**The minimum optical phonon frequency of HfB2 (P6/mmm) as a function of strain along [0001] under uniaxial stress**

At what strain along [0001] under uniaxial stress does HfB2 (P6/mmm) attain a minimum optical phonon frequency of 457.7 cm⁻¹, to within 1.0 cm⁻¹? Calculations with PBEsol in VASP are used to answer this. Calculations are available only at the following settings: -1.6, -0.8, 0, +0.8 and +1.6 %.

The search begins at 0 %, where the result is 452.0 cm⁻¹. The result lies below the target. To establish which way to proceed, the calculation is repeated at -0.8 %, with the result 457.7 cm⁻¹. With this result inside the tolerance, the search is complete after two runs.